This search covers 11 crystals of space group Cc and targets a minimum direct gap of 3.71 eV within 0.20 eV. The minimum direct gap is calculated for each candidate in turn, with PBE in Quantum ESPRESSO. The crystal structures were relaxed beforehand with PBEsol. For all candidates, the mean atomic mass is known in advance:

```
candidate  mean atomic mass (u)
SiCO4                     17.35
Al3AsP2                   36.30
ScBiO3                    60.39
Ge2PNO                    41.25
Cd2PbS3                   88.03
Sr2SeSO2                  53.04
SnCO4                     32.45
GaAgTeSe                  96.04
Ga3AsP2                   57.67
GeCO4                     24.77
In3AsP2                   80.22
```

Among crystals of space group Cc, a higher mean atomic mass has mostly gone with a smaller minimum direct gap in earlier results. We use this to pick candidates. Starting with Al3AsP2, we obtain a minimum direct gap of 1.70 eV. The value is too low, and SiCO4, having a lower mean atomic mass of 17.35 u, is therefore examined. It gives 6.96 eV. A straight line through the last two results puts the target at a mean atomic mass of about 29.06 u. The closest remaining candidate is SnCO4 (32.45 u), which gives 2.57 eV. Fitting a straight line to the last two results gives a mean atomic mass near 28.53 u. Running GeCO4, at 24.77 u, yields 4.54 eV. No crystal matching the target of 3.71 eV was found. Following the search rule, the results point to a mean atomic mass between 24.77 u and 32.45 u, yet no untried candidate lies in that interval. The closest result was for GeCO4, at 4.54 eV.